### Using the biaxial strain in the (001) plane to reach a target volume per atom for CaFeF4 (I4/mcm)

Here we want to know what biaxial strain in the (001) plane brings the volume per atom of CaFeF4 (I4/mcm) to 12.811 Å³, within a tolerance of 0.040 Å³. Each step is a calculation with PBEsol using VASP 6.6.1. You cannot pick any value you like here. Runs are possible at -2.4, -1.2, 0, +1.2 and +2.4 %, and at no other settings.

As a first run, we take 0 %. This gives 12.604 Å³. So far the value is too low. Since stretching a crystal usually gives it more volume, the next setting should lie on the side this points to, so we try +2.4 %. It gives 12.902 Å³. A straight line through the last two runs reaches the target at about +1.7 %. The nearest available setting is +1.2 %, which gives 12.813 Å³. This result is close enough to the target of 12.811 Å³, and the search stops here after three runs.